## Biaxial strain in the (0001) plane as a route to a target elastic constant C11 in GaBSbAs (R3m)

Calculations with PBEsol in Quantum ESPRESSO serve to find the biaxial strain in the (0001) plane that brings the elastic constant C11 of GaBSbAs (R3m) to 160.94 GPa, to within 1.00 GPa. Calculations are available only at 0, +0.8, +1.6 and +2.4 %, so the answer must be chosen from these settings.

Starting at 0 % gives 169.07 GPa.
A value above the target at the extreme first setting leaves only the settings on one side. Of these, +0.8 % comes next and yields 160.41 GPa.
The target of 160.94 GPa is thereby reached within the tolerance, after two runs in total.
By interpolation, a value of precisely 160.94 GPa is expected near +0.751 %.